The aim of this search is to find the pressure at which the mean nearest-neighbour distance of TiSi2 (Fddd) reaches 2.541 Å, within 0.001 Å. Each run is an optB88-vdW calculation in SIESTA. Only the settings 0, 2, 4 and 6 GPa can be computed.

Starting at 0 GPa, the calculation returns 2.561 Å.

So far the value is too high. It is known that pressure usually brings the atoms closer together, and this points to 4 GPa as the next setting. The run there returns 2.540 Å. With this result inside the tolerance, the workflow stops, having used two runs in total.